The task is to find the pressure that brings the change in volume per atom of Ni3PdSiGe (Pmma) to -2.97 %, within 0.10 %. Each run uses r2SCAN in VASP. Runs are possible at 1.5, 3, 4.5 and 6 GPa only.

A first run at 1.5 GPa returns -0.78 %. The first result, from a setting at the end of the range, lies above the target. The remaining settings all lie on one side, and the search picks 3 GPa from them. This run returns -1.53 %.

A straight line through the two latest results meets the target near 5.9 GPa. The closest available setting is 6 GPa, which gives -2.92 %. This meets the target of -2.97 % within the tolerance, so no further run follows.